The task was to find, by calculation with MACE-MPA-0 in MACE, the pressure at which Co4SnP (P-6m2) has a density of 9.06 g/cm³ within 0.03 g/cm³. I should say that runs are possible at 0, 4, 8 and 16 GPa and at nothing in between.

The first run was at 4 GPa, with a result of 8.88 g/cm³. Up to now the value is too low. It is known that pressure raises the density. Following that, the search moves on to 8 GPa, where the result is 9.04 g/cm³. This result is close enough to 9.06 g/cm³, so no further runs are needed. The search took two runs in total.